This section determines the pressure at which PbTiO3 (P4mm) attains a lattice parameter c of 3.8877 Å, with a tolerance of 0.0100 Å. All runs use AM05 in SIESTA. Only the settings 0, 4, 8 and 16 GPa can be computed.

We begin at 0 GPa. The result is 4.1094 Å. The value so far is too high. It is known that pressure usually shortens the lattice parameters. The next setting is therefore 8 GPa, on the side this points to. It gives 3.9125 Å. The direction was right, but the step was too short. At 16 GPa, further along, the value is 3.8464 Å. No available setting meets the target of 3.8877 Å. The two neighbouring settings 8 GPa and 16 GPa give results on either side of it. Both miss the tolerance. The nearest result is that of 8 GPa, which gives 3.9125 Å. Linear interpolation places the target at about 11.0 GPa.